# A search over the biaxial strain in the (100) plane for a target minimum direct gap in CaTiSiO5 (C2/c)

Here I looked for the biaxial strain in the (100) plane that gives CaTiSiO5 (C2/c) a minimum direct gap of 3.010 eV, allowing a deviation of 0.010 eV. All runs used LDA in CP2K 2026.2. Since the calculations can only be done at 0, +1.5, +3 and +4.5 %, the question really comes down to which of these settings gets closest.

The first run, at +1.5 %, gives 3.089 eV. That is too high, and one run alone does not tell which way to go, so the second run is at +4.5 %. It gives 2.898 eV.

A linear estimate from the last two runs suggests +2.7 %. I ran the nearest available setting, +3 %, and got 3.005 eV. This is close enough to the target of 3.010 eV, and the search ends after three runs.